### Search among crystals of space group Pnma for a crystal with a set transverse speed of sound

It is to be found which of 15 crystals of space group Pnma reaches a transverse speed of sound of 3.0 km/s to within 0.1 km/s. For this, PET-OMAD-S calculations in UPET are run on one candidate at a time. The mean atomic mass of each candidate is already known and is listed below.

```
candidate  mean atomic mass (u)
GaIr                     130.97
TiO2                      26.62
CaH2                      14.03
LaGe                     105.77
Sc2PbTe4                 115.36
MgAgN                     48.73
PtSi                     111.58
CoB                       34.87
BaH2                      46.45
ScPdSi                    59.82
PbCl2                     92.70
K2S3                      34.88
ZrO2                      41.07
LiAgS                     48.96
PdGe                      89.53
```

In choosing candidates, use is made of earlier results for crystals of space group Pnma, in which a lower transverse speed of sound was mostly found where the mean atomic mass was higher.

A first calculation was made for ZrO2, giving 2.7 km/s. The value is too low. The search moves to a lower mean atomic mass. For TiO2, with 26.62 u, the result is 3.1 km/s. The target of 3.0 km/s is met by this crystal, so the search is ended here.